Sought is the pressure that brings the lattice parameter b of Al2TeS (Fmmm) to 10.993 Å, to within 0.030 Å, as calculated with r2SCAN in VASP 6.6.1. Results can be obtained for 0, 1, 2 and 3 GPa, and for no other settings.

At 0 GPa, the first run gives 11.206 Å.

The value so far is too high. Since pressure usually shortens the lattice parameters, the next setting is 2 GPa, which gives 10.902 Å.

Drawing a straight line through the last two results puts the target at about 1.4 GPa, so 1 GPa is run next and gives 11.042 Å.

Neither 1 GPa nor 2 GPa gives a result within the tolerance, although the target of 10.993 Å lies between them and no setting exists in between. The nearer one is 1 GPa, which gives 11.042 Å. Interpolating linearly, the target would be reached at about 1.3 GPa.